The goal is the pressure that brings the density of Pd8SiPb3 (P-6m2) to 12.67 g/cm³, with a tolerance of 0.05 g/cm³. The runs use r2SCAN in VASP. Only the settings 0, 4, 8 and 12 GPa are available for runs.

The first run, at 0 GPa, gives 11.98 g/cm³. The current result is too low, and pressure raises the density. The next run therefore uses 8 GPa and yields 12.67 g/cm³. That is within the tolerance, which ends the search after two runs.